The target is a minimum optical phonon frequency of 84.2 cm⁻¹ for GeTe (R3m), with a tolerance of 1.0 cm⁻¹. The setting varied is biaxial strain in the (0001) plane, and each point is calculated with PBEsol in VASP. Calculations are available only at -2.4, -1.6, -0.8 and 0 %.

Starting from −2.4 % gives 100.0 cm⁻¹. Too high a value from the first run, made at the outermost setting, leaves one side to search. Running −1.6 % next yields 92.5 cm⁻¹. A straight line through the last two runs reaches the target at about −0.71 %. The nearest available setting is −0.8 %, which gives 83.8 cm⁻¹. This meets the target within the tolerance, which ends the search.